For Li2NbNi3O8 (P6_3mc), the biaxial strain in the (0001) plane is sought at which the mean nearest-neighbour distance amounts to 1.8841 Å, with a tolerance of 0.0020 Å. Calculations with PBE in VASP 6.6.1 serve to find it. The settings open to calculation are restricted to -4.5, -3, -1.5 and 0 %.

A value of 1.8559 Å results from the first run, at −4.5 %. Because the current result is too low and stretching a crystal usually moves its atoms apart, the search proceeds to −3 %. The value found there is 1.8691 Å. A linear estimate from the last two runs places the target at about −1.3 %. The run is therefore made at −1.5 %, the nearest available setting, and yields 1.8839 Å. With 1.8839 Å at −1.5 %, the target is met, and no further runs are needed.